The question here is which of 11 crystals of space group P-3m1 has a minimum direct gap of 2.30 eV, within 0.10 eV. We calculate the minimum direct gap one candidate at a time, with PBE+D3 in CP2K. The table below lists the mean atomic mass of each candidate, which is already known.

```
candidate    mean atomic mass (u)
Li2Mg2Pb2O5                 50.63
K2Al2Sb2O7                  37.51
Ca2NF                       28.29
Sr2Li2Mg2O5                 28.88
Mg2CdN2                     37.81
Ca2NCl                      32.40
MgB2C2                      13.99
Sn2Se3S                     84.40
LuGa2InO6                   52.52
Ca2Li2Mg2O5                 20.24
Mg2ZnO3                     27.00
```

Among crystals of space group P-3m1, a higher mean atomic mass has mostly gone with a smaller minimum direct gap in earlier results, and the search uses this to choose candidates.

First up is Sr2Li2Mg2O5. The calculation gives a minimum direct gap of 3.66 eV. The result is above the target. Next is Li2Mg2Pb2O5, whose mean atomic mass is higher at 50.63 u, and it comes out at 0.61 eV. A linear estimate from the last two results points to a mean atomic mass of roughly 38.58 u. We take Mg2CdN2, at 37.81 u the nearest one left, and obtain 0.57 eV. This did not go as the rule of thumb suggested: Mg2CdN2 took us further from the target, so there is more to it than the mean atomic mass. Since we fell short, the next choice is Ca2NCl, with a lower mean atomic mass of 32.40 u. Its result is 2.33 eV. The result lies within the tolerance, which makes this crystal the answer.